To find a crystal with a density of 5.041 g/cm³, within 0.100 g/cm³, among 15 crystals of space group Cm, the candidates are calculated successively with PBE+D3(BJ) in CP2K 2026.2.

Known values of the mean atomic mass for all candidates are collected in the table below.

```json
[
  {"candidate": "Ga2PN", "mean atomic mass (u)": 46.1},
  {"candidate": "GaB5PN5", "mean atomic mass (u)": 18.7},
  {"candidate": "InBi2SbS6", "mean atomic mass (u)": 84.7},
  {"candidate": "InBiS3", "mean atomic mass (u)": 84.0},
  {"candidate": "Ga2In4As3P3", "mean atomic mass (u)": 76.4},
  {"candidate": "SnSiO3", "mean atomic mass (u)": 39.0},
  {"candidate": "ZnSiO3", "mean atomic mass (u)": 28.3},
  {"candidate": "AlB5PN5", "mean atomic mass (u)": 15.2},
  {"candidate": "InB5PN5", "mean atomic mass (u)": 22.5},
  {"candidate": "Cd3TeSeS", "mean atomic mass (u)": 96.0},
  {"candidate": "Zn2TeSe", "mean atomic mass (u)": 84.3},
  {"candidate": "Al2Ga3InN6", "mean atomic mass (u)": 38.5},
  {"candidate": "In4As3P", "mean atomic mass (u)": 89.4},
  {"candidate": "AlGa3In2Sb3As3", "mean atomic mass (u)": 88.0},
  {"candidate": "Si3Ge5Sn4", "mean atomic mass (u)": 76.9}
]
```

For crystals of space group Cm, earlier results suggest that a higher mean atomic mass usually accompanies a higher density, and the candidates are chosen with this in mind. The first candidate is SnSiO3, for which the density comes out as 4.899 g/cm³. To raise the result, the search moves to a higher mean atomic mass, selecting Ga2PN (46.1 u). The value obtained is 4.883 g/cm³. Against the expected tendency, Ga2PN lies further from the target than before. The mean atomic mass evidently does not determine the outcome on its own, and the search proceeds. Being too low, this value points to a crystal with a higher mean atomic mass. Ga2In4As3P3, with 76.4 u, is calculated next and gives 5.013 g/cm³. This identifies the crystal sought, and the search concludes after three runs.